Finding a crystal with the right ionisation energy among films that contain arsenic

Among 11 films that contain arsenic, which one has an ionisation energy of 5.64 eV, within 0.01 eV? We calculate the ionisation energy one candidate at a time with SCAN in GPAW. Before any of this, the structures had been relaxed with a different method, PBE.

Each candidate's band gap is already known from earlier calculations, and the table below lists them:

| candidate | crystal structure | film | band gap (eV) |
|---|---|---|---|
| Al2Ga3As5(100) | Imm2 | 4.1 Å | 2.0 |
| GaAs(110) | zinc blende | 6.1 Å | 0.5 |
| AlAs(110) | zinc blende | 10.1 Å | 1.1 |
| Ga3AlAs4(010) | Cm | 6.1 Å | 1.1 |
| AlGa2As2P(11-20) | P3m1 | 10.0 Å | 1.1 |
| Al6As5P(10-10) | P31m | 6.0 Å | 1.3 |
| Al3GaAs3P(010) | Cm | 6.0 Å | 0.6 |
| Ga2InAsP2(100) | – | 8 Å, As at the surface | 1.5 |
| Al2Ga3AsP4(100) | Imm2 | 7.9 Å | 1.6 |
| Ga3AsP2(010) | Imm2 | 11.8 Å | 1.2 |
| AlGa2AsP2(11-20) | P3m1 | 4.0 Å | 2.2 |

So, going by earlier results for films that contain arsenic, a larger band gap mostly means a higher ionisation energy, and that is how the candidate is chosen.

1. We start with Al3GaAs3P(010), and its ionisation energy comes out as 5.61 eV.
2. We're below the target, so we pick AlAs(110), whose band gap of 1.1 eV is larger. That gives 5.60 eV.
3. The result for AlAs(110) moved away from the target, against the rule of thumb, so the band gap isn't the whole story. Still, the search goes on. We're below the target, so we pick Ga3AsP2(010), whose band gap of 1.2 eV is larger. That gives 5.38 eV.
4. The rule of thumb let us down with Ga3AsP2(010), whose result moved away from the target. The band gap is only part of the picture, and we continue. Since that is too low, Al2Ga3As5(100), with a larger band gap of 2.0 eV, is next. Result: 5.64 eV.

That settles it: this crystal is the one we were looking for.